Target: a Young's modulus of 136.15 GPa, within 6.00 GPa. Candidates: 10 crystals of three elements. Method: SevenNet-l3i5 in SevenNet, one calculation per candidate.

From previous calculations, the volume per atom of every candidate is known. The table lists them.

| candidate | structure | volume per atom (Å³) |
|---|---|---|
| Zr3NbO8 | Amm2 | 11.588 |
| CaZrO3 | Imma | 13.546 |
| Zr2N2O | I4/mmm | 18.313 |
| W3Si4Ge2 | Fmm2 | 14.262 |
| Sr5AlHg4 | P4/mmm | 32.141 |
| AlCuRh2 | P4/mmm | 13.358 |
| Fe2SnPb3 | Fmm2 | 21.568 |
| FeTeS | Pmn2_1 | 16.970 |
| HfRuSi | half-Heusler | 18.238 |
| VCoSi | half-Heusler | 13.473 |

Earlier results for crystals of three elements show that those with a larger volume per atom mostly have a lower Young's modulus, which helps guide the choice. The first candidate is Fe2SnPb3, with a Young's modulus of 44.15 GPa. Too low, so the next pick has a smaller volume per atom. That is W3Si4Ge2, at 14.262 Å³, and it comes out at 251.25 GPa. Joining the last two results with a straight line suggests a volume per atom near 18.322 Å³. Among those left, Zr2N2O is nearest with 18.313 Å³. It comes out at 88.96 GPa. The last two results, taken on a straight line, suggest a volume per atom of roughly 17.135 Å³. Nearest to that among the rest is FeTeS (16.970 Å³), giving 133.89 GPa. This is the crystal we were looking for, found after four runs.